Biaxial strain in the (001) plane as a handle on the strain normal to the plane of AlGaIn4As6 (Cm)

At which biaxial strain in the (001) plane does the strain normal to the plane of AlGaIn4As6 (Cm) come to 0.514 %, within 0.100 %? Calculations with r2SCAN in VASP answer this. Runs can only be set up at the following settings: -1.6, -0.8, +0.8 and +1.6 %.

The first run, at -1.6 %, gives 1.056 %.

So far the result is too high, and it is known that a crystal that is stretched in a plane usually gets thinner across it. The search therefore continues with +0.8 % and obtains -0.484 %.

From a linear estimate based on the last two runs, the target lies near -0.76 %. The closest setting we can use is -0.8 %, giving 0.515 %.

The target of 0.514 % is now met within the tolerance, and the search is complete.